Finding the share of S replaced by Se that sets the Young's modulus of SrS (rock salt)

Here the share of S replaced by Se is varied until the Young's modulus of SrS (rock salt) lies within 1 GPa of 72 GPa. Every run uses PBEsol and the program VASP 6.6.1. Runs are available at 0, 25, 50, 75 and 100 % only, so the answer must be sought among these settings.

The opening run is made at 25 %, and it returns 82 GPa. This is too high, and a single run cannot tell us which way to go, so a second run is made at 50 %. It gives 78 GPa. The direction was correct but the distance too small, so 75 % comes next, giving 75 GPa. A straight line through the last two runs reaches the target at about 100 %. The nearest available setting is 100 %, which gives 72 GPa. This is within the tolerance, so the search stops here.